Here the task was to find, among 11 point defects in crystals that contain gallium, a crystal with a substitution energy of 3.222 eV (tolerance 0.100 eV). We worked through them one by one with r2SCAN calculations in VASP 6.6.1.

From earlier calculations we already had the distance to the site's neighbours of each candidate, listed below.

| candidate | crystal structure | defect | mean distance to neighbours (Å) |
|---|---|---|---|
| Ga3AlN4 | P-43m | Mg-doped, cell of 32 atoms | 2.04 |
| Al2GaIn3N6 | Cm | P-doped, cell of 24 atoms | 2.21 |
| AlGa5N6 | R3 | P-doped, cell of 48 atoms | 2.21 |
| Ga2In3N5 | R3m | Si-doped, cell of 30 atoms | 2.45 |
| MgGa2SnAs4 | I-42m | Tl-doped, cell of 32 atoms | 2.68 |
| GaB5As3P3 | P3m1 | Ge-doped, cell of 36 atoms | 2.33 |
| Be2AlGaIr4 | R-3m | Si-doped, cell of 32 atoms | 2.48 |
| GaB2N3 | Imm2 | S-doped, cell of 30 atoms | 1.94 |
| Ga2Au | antifluorite | Sn-doped, cell of 24 atoms | 2.73 |
| GaCuS2 | I-42d | Sn-doped, cell of 32 atoms | 2.57 |
| GaN | wurtzite | Zr-doped, cell of 36 atoms | 2.06 |

The choice was guided by earlier results for point defects in crystals that contain gallium, where those with a larger distance to the site's neighbours mostly had a lower substitution energy.

Our first calculation was for Ge-doped GaB5As3P3 and gave a substitution energy of 1.742 eV.

The value was too low. Next came Zr-doped GaN, a crystal with a smaller distance to the site's neighbours (2.06 Å), and it gave 0.131 eV.

For Zr-doped GaN the value went the wrong way, which showed that distance to the site's neighbours did not tell the whole story. The search continued. To bring the value up, the next pick had a smaller distance to the site's neighbours. It was S-doped GaB2N3, whose distance to the site's neighbours was 1.94 Å, and the result was 4.748 eV.

A straight line through the last two results put the target at a distance to the site's neighbours of about 1.98 Å. Of the crystals left, Mg-doped Ga3AlN4 came nearest, with 2.04 Å, and it gave 3.233 eV.

So this crystal was the one, and the search ended.